# Finding the right share of In replaced by Ga for the formation energy of In2O3 (Pbcn)

In this part we want to find the share of In replaced by Ga at which the formation energy of In2O3 (Pbcn) reaches -1.677 eV/atom, within 0.010 eV/atom. To answer this we ran calculations with SevenNet-0 in SevenNet. The runs were limited to 0, 37.5, 50, 75 and 100 %, so no other settings were available to us.

We started at 37.5 % and got -1.641 eV/atom. The value is above the target, but from a single run we do not know in which direction to move. A second run at 0 % gives -1.576 eV/atom. Drawing a straight line through the last two results puts the target near 58 %, so we ran the closest available setting, 50 %, and got -1.678 eV/atom. This meets the target of -1.677 eV/atom within the tolerance, which ends the search.